For Al3GaTe4 (I422), the pressure giving a mean nearest-neighbour distance of 2.7715 Å (within 0.0020 Å) is determined by LDA calculations in CP2K 2026.2. Calculations are available only at 0, 1.5, 3 and 6 GPa.

A first run at 0 GPa gives 2.7848 Å. Because pressure usually brings the atoms closer together, a value that is too high points to the next setting, 1.5 GPa. It gives 2.7715 Å. This is within tolerance of the target, 2.7715 Å, and the search ends after two runs.